Here the goal is a minimum direct gap of 2.587 eV, to within 0.200 eV, and the candidates are 14 crystals of space group P6_3/mmc. Using LAK in VASP, we calculate them one at a time. The structures themselves were not relaxed in these calculations. That step had been done earlier with r2SCAN.

Each candidate's mean atomic mass is known in advance, as the table shows:

\begin{tabular}{lr}
\hline
candidate & mean atomic mass (u) \\
\hline
SiO2 & 20.03 \\
SrAgAs & 90.14 \\
Zn4AlInO7 & 39.64 \\
YN & 51.46 \\
GaInO3 & 46.51 \\
LaN & 76.46 \\
Li2S & 15.31 \\
ScGaO3 & 32.54 \\
GaCuS2 & 49.35 \\
GeO2 & 34.88 \\
GaCuO2 & 41.32 \\
CaAgAs & 74.29 \\
ScAl3C3 & 23.13 \\
BaAgAs & 106.71 \\
\hline
\end{tabular}

For crystals of space group P6_3/mmc, earlier results show that mean atomic mass and minimum direct gap tend to move in opposite directions: a higher mean atomic mass mostly means a smaller minimum direct gap. We use this to pick the next candidate.

First up is SrAgAs, and its minimum direct gap is 0.412 eV. That is too low, so the next pick has a lower mean atomic mass: YN, at 51.46 u. It gives 1.585 eV. A straight line through the last two results puts the target at a mean atomic mass of about 18.42 u. Of the crystals left, SiO2 comes closest, at 20.03 u, and it gives 5.593 eV. The linear estimate from the last two results is a mean atomic mass of about 43.60 u. That makes GaCuO2, with 41.32 u, the nearest remaining match, and it gives 2.417 eV. With this result, the search is over: this is the crystal we wanted, found after four runs.